This section searches for the strain along [001] under uniaxial stress that brings the minimum optical phonon frequency of NaGa4 (I4/mmm) to 52.11 cm⁻¹, within 0.50 cm⁻¹. All runs use AM05 in SIESTA. For this question, the available settings are -0.5, 0, +0.5 and +1 %, and we cannot compute any values in between.

The first run, at 0 %, gives 48.80 cm⁻¹. This is too low, and one run does not show which way to move, so we make a second run at +1 %. It gives 56.12 cm⁻¹. We fit a straight line to the last two runs and find the target at roughly +0.45 %. Running at +0.5 %, the nearest available setting, gives 52.09 cm⁻¹. The result falls within the tolerance, so no further run is needed.